Calculations with PBE+U in VASP are made, one candidate after another, to find which of 9 crystals of four elements reaches a volume per atom of 13.6 Å³ within 0.3 Å³. The mean atomic mass is already known for each candidate and is listed below:

| candidate | mean atomic mass (u) |
|---|---|
| SrLiCrF6 (P-31c) | 28.9 |
| Li2FeSiO4 (Pmn2_1) | 20.2 |
| ZnFe8Co3O16 (P-4m2) | 33.7 |
| KNb2CoO7 (Pmc2_1) | 36.0 |
| CsTa2CrO7 (Pmc2_1) | 59.9 |
| Na4MnCuF8 (P4/mmm) | 25.9 |
| CsMnMo2O8 (P-1) | 42.3 |
| BaYCrO4 (Pnma) | 48.9 |
| KCoPbO4 (Pnma) | 52.7 |

Earlier results for crystals of four elements show that those with a higher mean atomic mass mostly have a larger volume per atom. This guides the choice of candidates.

Li2FeSiO4 is calculated first and gives 10.7 Å³.

Since the value is too low, ZnFe8Co3O16 is calculated next, its mean atomic mass (33.7 u) being higher. The result is 11.1 Å³.

This is too low, so a crystal with a higher mean atomic mass is taken next: CsMnMo2O8, whose mean atomic mass is 42.3 u. It gives 20.1 Å³.

The last two results, joined by a straight line, suggest a mean atomic mass of about 36.1 u. Among the candidates not yet calculated, KNb2CoO7 (36.0 u) is closest. It gives 13.6 Å³.

This value agrees with the target of 13.6 Å³ within the tolerance, so this crystal is the one sought.